# Al2PN (P3m1): finding the thickness of a film with (11-20) faces that gives the wanted minimum direct gap

We want the minimum direct gap of Al2PN (P3m1) to be 1.62 eV, give or take 0.04 eV. The setting we change is the thickness of a film with (11-20) faces. Each run is a revPBE calculation in Quantum ESPRESSO 7.5. We did not relax the structures with the same method. That step was done with PBE. Keep the available settings in mind. They are 3.5, 5.2, 7 and 8.7 Å, and nothing in between.

Our first setting is 5.2 Å. It gives 1.71 eV.

That is too high. One run does not tell us which way to go, so we try a second setting, 8.7 Å. It gives 1.20 eV.

One result at 5.2 Å and one at 8.7 Å bracket the target. So we go to 7 Å, in between. It gives 1.61 eV.

This is close enough to the target of 1.62 eV, and we stop after three runs.

For reference, the table collects every run described so far. They appear in the order they were made.

```
thickness (Å)	minimum direct gap (eV)
5.2	1.71
8.7	1.20
7	1.61
```